The task is to find the strain along [100] under uniaxial stress at which the Fermi velocity of TiTa (Cmmm) reaches 3.743 ×10⁵ m/s, within 0.007 ×10⁵ m/s. Each run is a PBEsol calculation in VASP. The set of permitted settings is limited to -2.4, -1.6, -0.8 and 0 %.

Starting at 0 %, the run returns 3.698 ×10⁵ m/s.
With the first run at an end of the range and its value too low, only one direction is left to explore. The workflow continues with -0.8 %: 3.729 ×10⁵ m/s.
The last step was in the right direction but short of the target. The run at -2.4 % yields 3.806 ×10⁵ m/s.
The target lies between the results at -2.4 % and -0.8 %, so the next run is at -1.6 %, between them. It gives 3.762 ×10⁵ m/s.
Between -1.6 % and -0.8 % the result passes the target of 3.743 ×10⁵ m/s, but both values stay outside the tolerance and no further setting is available. The best result is 3.729 ×10⁵ m/s, at -0.8 %. A straight line through the two results reaches the target at about -1.14 %.